Finding the pressure that gives LiMgAs (half-Heusler) a chosen density

Target: a density of 3.25 g/cm³ ± 0.04 g/cm³ for LiMgAs (half-Heusler). Setting varied: pressure. Method: PET-OMat-S, run in UPET 0.3.1. Runs are possible only at the following settings: 0, 5, 10 and 20 GPa.

Starting at 0 GPa, the result is 2.95 g/cm³. 10 GPa is chosen next, because the value is too low and pressure raises the density. It gives 3.46 g/cm³. A straight line through the last two runs reaches the target at about 5.9 GPa. The nearest available setting is 5 GPa, which gives 3.24 g/cm³. This matches the target of 3.25 g/cm³ within the tolerance, so the search ends after three runs.